### Target bulk modulus within crystals with the rock-salt structure

Target: a bulk modulus of 251.76 GPa within 8.00 GPa, among 8 crystals with the rock-salt structure. Each candidate is calculated in turn with optB88-vdW in CP2K 2026.2.

The formation energy of the candidates, from earlier calculations:

| candidate | formation energy (eV/atom) |
|---|---|
| TiN | -2.03 |
| TaAs | 0.06 |
| HfN | -2.10 |
| PdTe | -0.19 |
| TaC | -0.79 |
| GeS | -0.43 |
| InN | 0.14 |
| ZrN | -2.02 |

Among crystals with the rock-salt structure, those with a higher formation energy have mostly had a lower bulk modulus in earlier results, which guides the search. For TiN, the first candidate, bulk modulus is 279.89 GPa. The result is too high, which points to a higher formation energy. The next candidate is therefore ZrN, with a formation energy of -2.02 eV/atom, and it gives 253.69 GPa. This crystal is the one looked for, and the search ends here.